### Tuning the density of states near the Fermi level of AlCo (CsCl type) by thickness of a film with (110) faces

I now ask what thickness of a film with (110) faces brings the density of states near the Fermi level of AlCo (CsCl type) to 0.790 states/eV per atom, allowing a tolerance of 0.040 states/eV per atom. To find out, I carried out a series of PBE calculations in FLEUR. The atomic positions and cell shapes are those obtained by an earlier relaxation with LDA. Calculations are available only at the following settings: 3.9, 5.9, 7.9 and 9.9 Å.

At 9.9 Å, the starting point, the result is 0.556 states/eV per atom.
I began at one end of the range of settings, and the result there was too low. All remaining candidates lie on the opposite side, so the second run uses 7.9 Å. It gives 0.651 states/eV per atom.
The direction was right, the distance too small. Going on to 5.9 Å, I find 0.811 states/eV per atom.
With this result inside the tolerance, no further runs are needed. The search took three runs.

The table below lists all the runs described above, in the order in which I made them.

\begin{tabular}{lr}
\hline
thickness (Å) & DOS within 0.2 eV of the Fermi level (states/eV per atom) \\
\hline
9.9 & 0.556 \\
7.9 & 0.651 \\
5.9 & 0.811 \\
\hline
\end{tabular}